The task is to find the biaxial strain in the (001) plane at which MgGa2GeN4 (I-4) has a mean nearest-neighbour distance of 1.9577 Å, to within 0.0007 Å. The calculations use PBE in SIESTA. Keep in mind that runs exist only for -0.75, 0, +0.75 and +1.5 %, so the answer must be one of these settings.

We begin at 0 %, where the calculation gives 1.9530 Å.

Because stretching a crystal usually moves its atoms apart, a result that is too low tells us which side to search on. The next run uses +0.75 % and gives 1.9576 Å.

This meets the target within the tolerance, and the search stops after two runs.